The task: find the strain along [11-20] under uniaxial stress at which ScAlN2 (P3m1) has a band gap of 3.082 eV, give or take 0.005 eV. Calculations with PBE, run in VASP 6.6.1, will answer it. In this tutorial, the only settings we can run are 0, +1.2, +2.4 and +3.6 %.

Starting at +1.2 %, the result is 3.116 eV. Too high so far. One run is not enough to tell the direction, so the next calculation is at +3.6 %, giving 3.034 eV. Next, we draw a straight line through the last two points. It meets the target near +2.2 %, so we run at +2.4 %, the closest setting, and get 3.084 eV. That is within the tolerance of the target, so the search is finished.